### Finding a target effective hole mass among crystals of three elements

Our goal is an effective hole mass of 1.11 mₑ, within 0.05 mₑ, and the candidates are 9 crystals of three elements. Each is calculated separately with PBEsol using Quantum ESPRESSO.

Each candidate's band gap is available from earlier calculations, and the table that follows sets these values side by side.

| candidate | structure | band gap (eV) |
|---|---|---|
| ZrSO | P4/nmm | 0.6 |
| OsSnSe | Pmn2_1 | 0.6 |
| K7LiS4 | P-43m | 2.3 |
| Ca2SiO4 | I4/mmm | 4.3 |
| Ba3SeS2 | P-6m2 | 2.0 |
| KLiS2 | P3m1 | 1.3 |
| HfSnS4 | I-4 | 1.5 |
| ZnCd2Te3 | I-4m2 | 0.7 |
| Ag2ICl | P3m1 | 0.8 |

The choice of candidates is guided by what earlier results show for crystals of three elements, namely that those with a larger band gap mostly have a larger effective hole mass.

For the first candidate, Ba3SeS2, the effective hole mass is found to be 1.69 mₑ. That result is too high, so a crystal with a smaller band gap comes next: KLiS2, whose band gap is 1.3 eV. It gives 1.11 mₑ. Because this result meets the target of 1.11 mₑ within the tolerance, this crystal is the one the search was after.